**The substitution energy of nickel-doped crystals that contain copper: a targeted screening**

The task is to find, among 12 nickel-doped crystals that contain copper, a crystal with a substitution energy of -0.681 eV to within 0.080 eV. Each candidate is calculated in turn with r2SCAN+rVV10 in the unnamed code. The distance to the site's neighbours of each candidate is known from earlier calculations and is listed in the following table.

| candidate | crystal structure | defect | mean distance to neighbours (Å) |
|---|---|---|---|
| AlCuPt2 | P4/mmm | Ni-doped, cell of 32 atoms | 2.6733 |
| Cu2ZnSnS4 | I-4 | Ni-doped, cell of 32 atoms | 2.2412 |
| V3Cu2 | I4/mmm | Ni-doped, cell of 25 atoms | 2.6730 |
| Al3Cu2 | P-3m1 | Ni-doped, cell of 30 atoms | 2.5657 |
| GaCuHg2Se4 | I-4 | Ni-doped, cell of 40 atoms | 2.3343 |
| Cu4Pd | C2/m | Ni-doped, cell of 30 atoms | 2.5198 |
| CuRh2Si | Heusler | Ni-doped, cell of 32 atoms | 2.5013 |
| CuSn | NiAs type | Ni-doped, cell of 32 atoms | 2.5938 |
| TiAlCu2 | Heusler | Ni-doped, cell of 32 atoms | 2.5541 |
| CuPt7 | Fm-3m | Ni-doped, cell of 32 atoms | 2.7015 |
| CoCuSn4 | P4/mmm | Ni-doped, cell of 24 atoms | 2.6813 |
| BaCu2O2 | I4_1/amd | Ni-doped, cell of 30 atoms | 1.8112 |

Earlier results for nickel-doped crystals that contain copper show that those with a larger distance to the site's neighbours mostly have a lower substitution energy, and this guided the choice of candidates.

For the first candidate, Ni-doped Al3Cu2, the calculation gives -1.369 eV.

With the result too low, the search moves to Ni-doped GaCuHg2Se4, whose distance to the site's neighbours of 2.3343 Å is smaller, and obtains 1.566 eV.

A linear estimate from the last two results places the target near a distance to the site's neighbours of 2.5115 Å, so we take Ni-doped Cu4Pd, the closest remaining candidate at 2.5198 Å, which yields 0.527 eV.

This is too high, so a crystal with a larger distance to the site's neighbours comes next: Ni-doped TiAlCu2, whose distance to the site's neighbours is 2.5541 Å. It gives -0.720 eV.

Its value matches the target of -0.681 eV within the tolerance, so this crystal is the one the search was looking for.